This example asks at which biaxial strain in the (001) plane the mean nearest-neighbour distance of Si5Ge3C2 (I-4m2) equals 2.2040 Å, to within 0.0010 Å. We answer it by calculations in tblite with GFN1-xTB. Calculations are available only at the following settings: 0, +1, +2 and +3 %.

We start at 0 % and obtain 2.1940 Å. The value so far is too low. Since stretching a crystal usually moves its atoms apart, the next setting should lie on the side this indicates, so we try +1 %. It gives 2.2035 Å. The search therefore ends after two runs, since the result is within the tolerance.